Calculations with PBE, performed in VASP for one candidate at a time, are used to find which of 14 crystals of space group R-3c that contain selenium has a density of 6.112 g/cm³ to within 0.200 g/cm³.

Known values of the mean atomic mass are listed for each candidate in the table below.

| candidate | mean atomic mass (u) |
|---|---|
| Ge3Se2 | 75 |
| Se | 79 |
| In3Se2 | 100 |
| Si3Se2 | 48 |
| Pb3Se | 175 |
| PrYSe3 | 93 |
| Sn3Se2 | 103 |
| As3Se2 | 77 |
| MgGeSe3 | 67 |
| Ta3Se | 155 |
| Bi2Se3 | 131 |
| MgSiSe3 | 58 |
| Sb2Se3 | 96 |
| Ge2Se3 | 76 |

Among crystals of space group R-3c that contain selenium, a higher mean atomic mass has in earlier results mostly gone with a higher density, and the selection is guided accordingly.

The first calculation, for Pb3Se, gives 9.097 g/cm³.

This is too high, so a crystal with a lower mean atomic mass is taken next. The choice is Bi2Se3, with a mean atomic mass of 131 u, and it gives 6.775 g/cm³.

A linear estimate from the two latest results gives a mean atomic mass of approximately 118 u. Of the candidates not yet calculated, Sn3Se2 lies nearest at 103 u, and it yields 5.976 g/cm³.

It is thus the crystal that was sought, and the search ends here.